## The change in volume per atom of point defects in crystals that contain tungsten: a screening for a specified value

Calculations with PBE+D3(BJ) in the unnamed plane-wave code are used to find which of 10 point defects in crystals that contain tungsten has a change in volume per atom of 5.078 % to within 0.200 %, treating one candidate at a time. For each candidate, the distance to the site's neighbours has already been calculated. The values are as follows.

```
candidate    crystal structure                                            defect  mean distance to neighbours (Å)
TaWSe3S                   P3m1                        Bi-doped, cell of 24 atoms                           2.7390
WMo3S8                    Pmm2                        Se-doped, cell of 24 atoms                           2.5262
W2SeS3                   P-3m1                                          16.7% As                           2.6313
NbWSe4                   P-6m2                        Bi-doped, cell of 24 atoms                           2.7823
WMoTe4                  P2_1/m                        Cl-doped, cell of 24 atoms                           2.4715
W2Mo2Te5Se3                 Pm                                            10% Sb                           2.7479
NbWSe2S2                  P3m1                                            25% Bi                           3.0807
W3Se2S4                     Cm                                          8.33% Cl                           2.4868
WS2                   P6_3/mmc  25% Br, +2.4% biaxial strain in the (0001) plane                           2.7029
WMo3Se3S5                   Pm                        Re-doped, cell of 24 atoms                           2.4231
```

Earlier results for point defects in crystals that contain tungsten show that those with a larger distance to the site's neighbours mostly have a larger change in volume per atom. This guides the choice of candidates. The first calculation concerns Bi-doped TaWSe3S. Its change in volume per atom comes out at 4.394 %. The result lies below the target. Moving to a larger distance to the site's neighbours, the next candidate is Bi-doped NbWSe4 (2.7823 Å), which gives 5.067 %. With this result inside the tolerance, the search identifies this crystal as the one sought.